Calculations with PBEsol, carried out in GPAW, were used to determine the pressure at which the density of In2Cu2TeS3 (C2) equals 5.52 g/cm³ within 0.01 g/cm³. The search is restricted to the computed settings, namely 0, 1, 2, 3 and 4 GPa.

Starting at 0 GPa, the value obtained is 5.30 g/cm³. As pressure raises the density, and the value obtained so far was too low, the search continued with 2 GPa. The result was 5.45 g/cm³.

A linear estimate from the last two results places the target near 2.9 GPa. The closest setting, 3 GPa, gives 5.52 g/cm³. The result is close enough to 5.52 g/cm³, so no further runs are needed. The search took three runs.